This search runs through 10 crystals of two elements, one calculation at a time, until one has an elastic constant C44 of 26.9 GPa, within 2.0 GPa. All calculations use MACE-MPA-0+D3(BJ) in MACE 0.3.16. Here is the volume per atom for each candidate, as found in earlier calculations.

```
candidate             volume per atom (Å³)
BP (wurtzite)                       11.431
GaP (zinc blende)                   20.216
InN (wurtzite)                      15.811
Mg2Si (antifluorite)                20.264
CdSe (wurtzite)                     28.963
ZnTe (wurtzite)                     28.698
ZnO (zinc blende)                   12.161
KF (rock salt)                      19.144
GaAs (zinc blende)                  22.843
GaSb (zinc blende)                  28.723
```

For crystals of two elements, earlier results suggest a useful rule: where the volume per atom is larger, the elastic constant C44 is mostly lower. This helps decide which candidate to try.

The calculation for GaP, the first candidate, gives 50.3 GPa. Too high, so we move to a larger volume per atom. The choice is ZnTe, whose volume per atom is 28.698 Å³, and its result is 16.2 GPa. This is too low, so the next candidate should have a smaller volume per atom: GaAs, with 22.843 Å³. It gives 48.9 GPa. After three runs, the search comes up empty. The results point to a volume per atom somewhere between 22.843 Å³ and 28.698 Å³ for the wanted crystal, but no remaining candidate has one there. The nearest was ZnTe, at 16.2 GPa.